Calculations with PBEsol in VASP are used to locate the share of Hf replaced by Zr at which HfB2 (P6/mmm) has an entropy at 298 K of 12.1 J/(K·mol of atoms), within 0.2 J/(K·mol of atoms). Calculations are available only at 0, 33.3, 66.7 and 100 %.

The search starts at 33.3 %, where the result is 13.1 J/(K·mol of atoms). A value above the target after one run leaves the direction open, so the next run is placed at 66.7 %. The result is 12.4 J/(K·mol of atoms). This moved toward the target without reaching it. Continuing in the same direction to 100 % gives 11.6 J/(K·mol of atoms). The neighbouring settings 66.7 % and 100 % give results on either side of 12.1 J/(K·mol of atoms), both outside the tolerance. No setting in the search satisfies it. The best available is 66.7 %, with 12.4 J/(K·mol of atoms), while a linear estimate puts the target at about 79 %.

The table below lists all runs described above in the order in which they were carried out.

<table>
<tr><th>share replaced (%)</th><th>entropy at 298 K (J/(K·mol of atoms))</th></tr>
<tr><td>33.3</td><td>13.1</td></tr>
<tr><td>66.7</td><td>12.4</td></tr>
<tr><td>100</td><td>11.6</td></tr>
</table>